The question is at which strain along [110] under uniaxial stress the density of LaIr2 (cubic Laves) reaches 15.646 g/cm³, within 0.010 g/cm³. We answer it with PBEsol calculations in VASP. For this question, the choice is limited to -1.2, 0, +1.2 and +2.4 %, since those are the only settings at which runs are possible.

The first run, at 0 %, gives 15.589 g/cm³. The current value is too low, and stretching a crystal usually lowers its density. This points to -1.2 % as the next setting. The run gives 15.652 g/cm³. This is acceptably close to the target of 15.646 g/cm³, so the search is complete. An interpolation between the runs places an exact 15.646 g/cm³ at about -1.09 %.